Cu2B2SeS3 (C2): minimum direct gap against biaxial strain in the (001) plane

Problem: find the biaxial strain in the (001) plane at which the minimum direct gap of Cu2B2SeS3 (C2) reaches 2.21 eV within 0.01 eV. The minimum direct gap is calculated with TASK in VASP. The geometries were taken from a prior relaxation with r2SCAN. Runs can be performed at -2, -1, 0, +1 and +2 %, and at no other setting.

A first calculation at 0 % returns 2.17 eV. Since the result lies below the target and one run fixes no direction, a further run is made at -1 %. It yields 2.12 eV. A straight line through the two most recent runs puts the target at roughly +0.8 %. The next run uses +1 %, the closest possible setting, and yields 2.21 eV. With this result the target of 2.21 eV is reached within the tolerance, and the search stops.